The aim is a crystal with a shear modulus of 78.2 GPa, within 3.0 GPa, chosen from 11 crystals that contain oxygen. Candidates are calculated one by one with MACE-MPA-0 in MACE.

The table below lists the formation energy of every candidate, taken from earlier calculations.

| candidate | structure | formation energy (eV/atom) |
|---|---|---|
| La4ZrHf2O12 | R-3 | -3.6515 |
| MgCdSe2O8 | C2/m | -1.3092 |
| Zn3CdO4 | P4/mmm | -1.3044 |
| ZrHf2NbO8 | R3m | -3.3148 |
| YNbO4 | P2_1/c | -3.1737 |
| HfS2O6 | Pa-3 | -2.0865 |
| Mg2ZnCdO4 | I4/mmm | -1.9746 |
| Ba4BiSb2AsO12 | I4/mmm | -2.1095 |
| Ti2TaNbO8 | Pmmm | -2.9557 |
| K2TaNbO6 | P4/mmm | -2.7037 |
| La3Sn2N3O4 | Immm | -1.7778 |

For crystals that contain oxygen, I know from earlier results that the shear modulus mostly falls as the formation energy rises. Where I need a lower shear modulus, I pick a candidate whose formation energy is higher.

1. To begin, I calculate MgCdSe2O8 and obtain a shear modulus of 29.5 GPa.
2. Too low, then. I move to Ti2TaNbO8, whose formation energy is lower at -2.9557 eV/atom, and get 79.5 GPa.

The result lies within the tolerance of the target, which makes this the crystal I wanted.